Aim: among 10 films that contain calcium, find one with an ionisation energy of 7.819 eV, within 0.200 eV. Candidates are calculated one by one with LDA in CP2K. Earlier calculations give the band gap of each candidate, as listed below.

| candidate | crystal structure | film | band gap (eV) |
|---|---|---|---|
| CaF2(111) | – | 9 Å, F at the surface | 6.78 |
| Ca3Br2F4(111) | – | 9 Å, Br at the surface | 4.30 |
| CaSO4(100) | Cmcm | 3.5 Å | 5.06 |
| CaCl2(311) | fluorite | 10.0 Å | 4.86 |
| CaMoO4(001) | I4_1/a | 11.1 Å | 3.26 |
| CaSnO3(10-11) | R-3 | 4.5 Å | 2.53 |
| Ca3Cl2F4(111) | – | 9 Å, Cl at the surface | 5.54 |
| Ca2ZnN2(100) | I4/mmm | 3.6 Å | 0.60 |
| Ca2IN(11-20) | R-3m | 3.8 Å | 1.44 |
| CaMgZnO3(001) | – | 9 Å, Ca at the surface | 1.43 |

Earlier results suggest a rule for films that contain calcium. Those with a larger band gap mostly show a higher ionisation energy, and the next candidate is picked accordingly.

1. CaF2(111) is calculated first and gives 8.257 eV.
2. Above the target, so the search moves to a smaller band gap. Ca3Cl2F4(111), with 5.54 eV, gives 9.055 eV.
3. This breaks the rule of thumb, as Ca3Cl2F4(111) lies further from the target. Band gap is not everything, so the search carries on. Since the value is too high, Ca3Br2F4(111) is chosen for its smaller band gap of 4.30 eV. Its result is 8.047 eV.
4. Since the value is too high, CaMoO4(001) is chosen for its smaller band gap of 3.26 eV. Its result is 7.686 eV.

Having found the crystal that meets the target, the search stops after four runs.